Using LDA in FLEUR MaX-R8.1, we look for the strain along [0001] under uniaxial stress that brings the band gap of GaAlAs2 (P3m1) to 0.458 eV, within 0.009 eV. Before these calculations, the structures had been relaxed with another method, PBEsol. You may choose only among 0, +1.2, +2.4 and +3.6 %, since no other settings can be run.

We start at 0 %. This gives 0.552 eV. The first run used a setting at one end of the range, and its value came out too high. Only settings on one side remain, so the next run uses +1.2 %. It gives 0.520 eV. Following a straight line through the last two points, the target should lie near +3.5 %. So the next run is at +3.6 %, the closest setting, and gives 0.382 eV. The last two runs define a straight line, which crosses the target at about +2.3 %. At +2.4 %, the nearest available setting, the result is 0.462 eV. That is close enough to 0.458 eV, and no further runs are needed.